### A screen of crystals of space group Pmmm for a chosen bulk modulus

Calculations with PET-OMat-S in UPET 0.3.1, performed for one candidate at a time, were used to find which of 9 crystals of space group Pmmm has a bulk modulus of 188.2 GPa, within 6.0 GPa. As a starting point, the following table gives the mean nearest-neighbour distance of each candidate from earlier calculations.

| candidate | mean nearest-neighbour distance (Å) |
|---|---|
| Sc4GaInN6 | 2.232 |
| TiAlCoW | 2.614 |
| Ni3Pt3Si2 | 2.588 |
| MnFe2Ni3 | 2.505 |
| Ta3NbW4 | 2.786 |
| Zr2MnMoB8 | 2.000 |
| Mn2PdPt | 2.712 |
| VMnB4 | 1.904 |
| Hf2RuWN4 | 2.206 |

Earlier results for crystals of space group Pmmm show that those with a larger mean nearest-neighbour distance mostly have a lower bulk modulus, and this trend guided the choice of candidates. Starting with MnFe2Ni3, we obtain a bulk modulus of 97.0 GPa. The result falls short of the target. Moving to a smaller mean nearest-neighbour distance, we calculated Zr2MnMoB8 (2.000 Å) and obtained 248.3 GPa. Following the linear estimate of about 2.201 Å for the mean nearest-neighbour distance, the next candidate was Hf2RuWN4 (2.206 Å), which yields 262.8 GPa. Moving away from the target, the result of Hf2RuWN4 shows that the mean nearest-neighbour distance is not the only relevant factor. We continued with further candidates. With the value above the target, we turned to Sc4GaInN6, whose mean nearest-neighbour distance is larger at 2.232 Å, giving 188.5 GPa. With this result within the tolerance, the crystal meets the target of 188.2 GPa, and no further candidates were examined.